Target: a band gap of 2.734 eV, within 0.100 eV. The candidates are 8 crystals of space group Amm2 that contain bromine. We run PBE+D3(BJ) calculations in VASP, one crystal after another.

For each candidate, the mean nearest-neighbour distance is known from earlier calculations. The table lists these values.

```
candidate   mean nearest-neighbour distance (Å)
Ru2BrCl5                                   2.37
NaGa2AgBr8                                 2.44
Ru2Br5Cl                                   2.45
VBiBr2N2                                   2.43
Ru2I3Br3                                   2.58
Bi4BrCl3O4                                 2.58
Ir2Br5Cl                                   2.46
Sb2Br5Cl                                   2.78
```

Among crystals of space group Amm2 that contain bromine, a larger mean nearest-neighbour distance mostly goes with a larger band gap. This comes from earlier results. It helps us pick the next candidate. The search begins with Ru2I3Br3, which gives 0.000 eV. The value falls short. Sb2Br5Cl has a larger mean nearest-neighbour distance, namely 2.78 Å. We calculate it and get 2.827 eV. This crystal meets the target of 2.734 eV within the tolerance. We stop here, after two runs.